## Looking through crystals that contain tungsten for a given transverse speed of sound

This entry searches 9 crystals that contain tungsten for one with a transverse speed of sound of 4.31 km/s, allowing 0.09 km/s. I calculate candidates in turn with PBEsol, using the unnamed code. For each candidate, the table below lists the mean nearest-neighbour distance from earlier calculations.

\begin{tabular}{lrr}
\hline
candidate & structure & mean nearest-neighbour distance (Å) \\
\hline
Co2AgW & P4/mmm & 2.57 \\
Al5RuW2 & P4/mmm & 2.68 \\
WO3 & ReO3 type & 1.90 \\
NbWSiC & P3m1 & 2.30 \\
TiWN & Pmn2\_1 & 2.06 \\
TaVRuW & F-43m & 2.68 \\
Rb3W2Cl9 & P6\_3/mmc & 2.62 \\
W2MoC3 & P-6m2 & 2.19 \\
TaW7 & Cmmm & 2.73 \\
\hline
\end{tabular}

For crystals that contain tungsten, earlier results suggest that a larger mean nearest-neighbour distance mostly goes with a lower transverse speed of sound, and the choice of candidates follows this. The first candidate is Al5RuW2, and its transverse speed of sound comes out as 3.00 km/s. The result is below the target. I turn to a crystal with a smaller mean nearest-neighbour distance, NbWSiC (2.30 Å), which gives 3.11 km/s. Since the value is too low, a smaller mean nearest-neighbour distance is needed. WO3 has 1.90 Å and gives 4.33 km/s. This is the crystal that was looked for, so the search ends here.